# Matching a wanted elastic constant C33 within crystals of space group P6/mmm

Using UPET 0.3.1 with PET-OMat-S, we calculate the elastic constant C33 of 11 crystals of space group P6/mmm one by one until one comes to 349 GPa, within 9 GPa.

Known values of the formation energy, from earlier calculations, are as follows:

```
candidate  formation energy (eV/atom)
GdCo3Ni2                        −0.16
SrZrNi10                        −0.13
Li2Ag                           −0.18
Cd2Bi                            0.11
LaPd2Si3                        −0.64
TmCo3Ag2                         0.08
TaFe6Si6                        −0.41
YbPt5                           −0.67
ZrCo3P2                         −0.72
In2Ni3Au                        −0.05
BaZrNi10                        −0.05
```

The choice is guided by earlier results for crystals of space group P6/mmm: where the formation energy is higher, the elastic constant C33 is mostly lower. We begin with Cd2Bi, which gives 119 GPa. The result falls short of the target. We move to a lower formation energy and take LaPd2Si3 (−0.64 eV/atom), which yields 212 GPa. Since the value is below the target, we turn to ZrCo3P2, with a lower formation energy of −0.72 eV/atom. It returns 367 GPa. A straight line through the last two results puts the target at a formation energy of about −0.71 eV/atom. Of the remaining candidates, YbPt5 comes nearest (−0.67 eV/atom), and it gives 353 GPa. This is within the tolerance, so this crystal is the one sought.